## Finding the biaxial strain in the (001) plane at which TiNbCu4 (Amm2) reaches a target strain normal to the plane

At which biaxial strain in the (001) plane does the strain normal to the plane of TiNbCu4 (Amm2) reach −1.1 %, within 0.1 %? This section answers the question with r2SCAN calculations in VASP. Calculations are available only at -1, -0.5, +0.5 and +1 %.

Beginning at +0.5 %, the calculation returns −0.5 %. It is known that a crystal that is stretched in a plane usually gets thinner across it. Given a result that is too high, the search continued with +1 %, which gave −1.1 %. The run at +1 % gives −1.1 %, which meets the target of −1.1 %. The search took two runs.